# Finding the pressure that gives OsAsP (Pmn2_1) a target change in volume per atom

The question is which pressure brings the change in volume per atom of OsAsP (Pmn2_1) to -3.87 % within 0.10 %. I calculate this with PBE in the unnamed plane-wave code. The available settings are 2, 4, 6 and 8 GPa, and I have no runs between them.

Starting at 6 GPa, I get -3.02 %. That is too high, and from one run I cannot tell which way to go, so I make a second run at 2 GPa. It gives -1.07 %. Drawing a straight line through the last two results, I expect the target at about 7.7 GPa. At 8 GPa, the nearest setting, I get -3.92 %. It meets the target of -3.87 % within the tolerance, so I made no further runs.